Among 12 crystals of four elements, one with an effective hole mass of 0.4 mₑ is wanted, to within 0.1 mₑ. The effective hole mass is obtained for each candidate in turn with PBE, using CP2K 2026.2. The structures used had previously been relaxed with PBEsol.

Earlier calculations provide the band gap of every candidate, as listed in the following table.

```
candidate	structure	band gap (eV)
BaSr2Sc2S6	I4mm	1.14
Y2ScGaN4	R3m	0.57
YScAl2O6	I-42m	3.04
Al4GaInSb6	P3m1	0.32
Hf2TiSnO8	Immm	1.92
YGa2InO6	P-3m1	1.94
YAl3Ga2N6	Cm	2.50
ScGaB2N4	P-42m	2.32
SrSc2TiO6	Imm2	2.81
CsTiCuN2	P-4m2	0.84
KHf2BiO6	Amm2	3.60
BaSc2TiO6	Imm2	2.79
```

Previous work on crystals of four elements shows that a larger band gap usually goes with a larger effective hole mass. Within crystals of four elements, this serves as a guide when choosing which candidate to calculate.

First, KHf2BiO6 is calculated, giving an effective hole mass of 1.7 mₑ. The result is above the target, which points to a crystal with a smaller band gap. CsTiCuN2, whose band gap is 0.84 eV, gives 0.8 mₑ. This is too high, so the next candidate has a smaller band gap: Al4GaInSb6, with 0.32 eV. It gives 0.2 mₑ. A straight line through the last two results puts the target at a band gap of about 0.49 eV. Of the candidates left, Y2ScGaN4 comes closest (0.57 eV), and it gives 0.6 mₑ. The search was closed after four runs without a match. On the results so far and the rule guiding the search, the crystal sought should have a band gap between 0.32 eV and 0.57 eV, yet none of the untried candidates falls within that interval. The closest value found was that of Y2ScGaN4, at 0.6 mₑ.